# Screening films with (010) faces by ionisation energy

The task: find, among 12 films with (010) faces, a crystal whose ionisation energy is 6.377 eV, within 0.100 eV. Each candidate gets its own PBEsol calculation in VASP.

The next table collects the mean nearest-neighbour distance for each candidate, as found in earlier calculations.

| candidate | crystal structure | film | mean nearest-neighbour distance (Å) |
|---|---|---|---|
| AlIn2Sb3(010) | Imm2 | 6.8 Å | 2.7449 |
| AlIn2Sb2As(010) | Imm2 | 19.9 Å | 2.6221 |
| LaYO3(010) | P2_1/m | 5.6 Å | 2.1914 |
| HfTiO4(010) | P2_1/m | 7.7 Å | 1.8520 |
| GaAlN2(010) | Cm | 7.9 Å | 1.8599 |
| ZnCd2Te3(010) | Imm2 | 20.2 Å | 2.6856 |
| Cs2BrClO6(010) | Cm | 6.4 Å | 1.8816 |
| MgSnO2(010) | P2_1/m | 7.1 Å | 2.0225 |
| Bi3SbTe3S3(010) | Cm | 6.3 Å | 2.6514 |
| NbVO5(010) | Cm | 3.7 Å | 1.7485 |
| LaLuY2O6(010) | Cm | 5.5 Å | 2.1526 |
| Na2CuF4(010) | P2_1/c | 9.2 Å | 1.9974 |

Earlier results for films with (010) faces show that those with a larger mean nearest-neighbour distance mostly have a lower ionisation energy. We use this to guide the choice.

The first candidate is LaYO3(010). It gives 3.868 eV. Too low. A smaller mean nearest-neighbour distance should help, so we try NbVO5(010) (1.7485 Å) and get 6.845 eV. We fit a straight line to the last two results and read off a mean nearest-neighbour distance of about 1.8181 Å. Next is HfTiO4(010), whose mean nearest-neighbour distance of 1.8520 Å is closest. It gives 7.471 eV. The value for HfTiO4(010) departs from the target, against expectation. We keep in mind that the mean nearest-neighbour distance is only a guide, and go on. We need a lower value, so we choose LaLuY2O6(010), with a larger mean nearest-neighbour distance of 2.1526 Å. Its result is 3.962 eV. Linear estimate: a mean nearest-neighbour distance of about 1.9457 Å. Among the remaining crystals, Na2CuF4(010) (1.9974 Å) comes nearest, and its result is 5.435 eV. The last two results, on a straight line, place the target at a mean nearest-neighbour distance near 1.8981 Å. Cs2BrClO6(010) lies closest with 1.8816 Å and gives 6.441 eV. So this is the crystal we want. The search takes six runs in total.